### Finding a crystal with a given minimum direct gap among crystals that contain boron

Here it is shown how one of 14 crystals that contain boron can be found with a minimum direct gap within 0.100 eV of 1.052 eV. Each calculation is made with r2SCAN in VASP and covers a single candidate. Before the search is started, the known values of formation energy for the candidates are listed, taken from earlier calculations.

| candidate | formation energy (eV/atom) |
|---|---|
| B2PN (Pmn2_1) | -0.388 |
| Sc2PbB2Se7 (R32) | -0.756 |
| B4C (R-3m) | -0.072 |
| Al2GaBSb4 (Cm) | -0.001 |
| Al4GaB3As8 (Cm) | -0.209 |
| BP (R-3m) | -0.387 |
| KCu2BN2 (I4/mmm) | -0.042 |
| In2BAsP2 (Imm2) | -0.180 |
| Ca2HgB2O6 (R-3m) | -2.440 |
| NaBCl4 (Cmcm) | -1.415 |
| In3BN4 (R-3m) | 0.557 |
| In3BN4 (Pm) | -0.071 |
| BPS4 (I-4) | -0.371 |
| Al2B3As2P3 (Imm2) | -0.233 |

The choice of candidates can be guided by earlier results for crystals that contain boron. In those, the minimum direct gap was mostly smaller when the formation energy was higher.

1. The calculation is first made for In3BN4 (R-3m), giving 0.831 eV.
2. The value is too low. The next candidate is therefore Al2GaBSb4, whose formation energy of -0.001 eV/atom is lower, and 0.350 eV is found for it.
3. The rule of thumb does not hold for Al2GaBSb4: its result has moved away from the target. Other factors besides formation energy must play a part, and the search is continued. A lower formation energy should bring the value up, so BPS4 is chosen, with -0.371 eV/atom. Its result is 2.929 eV.
4. From the last two results, a straight line suggests a formation energy of about -0.102 eV/atom. The candidate closest to this is B4C, with -0.072 eV/atom, and a value of 1.840 eV is found.
5. If a straight line is drawn through the last two results, the target is expected at a formation energy of about 0.144 eV/atom. The closest candidate left is KCu2BN2 (-0.042 eV/atom), for which 0.966 eV is obtained.

This result lies within the tolerance, and the search among the crystals is stopped here after five runs.